We search for the strain along [001] under uniaxial stress that brings the volume per atom of GaP (zinc blende) to 20.05 Å³. The tolerance is 0.01 Å³. All runs use PBEsol in the unnamed plane-wave code. Runs are possible only at -1.6, -0.8, 0, +0.8 and +1.6 %.

At 0 %, the first run yields 20.11 Å³. The current value is too high. The next setting follows from physics, because stretching a crystal usually gives it more volume. We choose −0.8 %. It yields 20.05 Å³. This result meets the target. The search stops after two runs.